At which pressure does the volume per atom of Y3NbO7 (Cmmm) reach 12.92 Å³, within 0.07 Å³? Calculations with PW91 in SIESTA 5.4.2 answer this. Calculations are available only at the following settings: 0, 5, 10 and 20 GPa.

A first run at 0 GPa yields 13.68 Å³.

The value so far is too high. Since pressure lowers the volume per atom, the next setting should lie on the side this indicates, so we try 10 GPa. It gives 12.89 Å³.

The result lies within the tolerance, so no further runs are needed.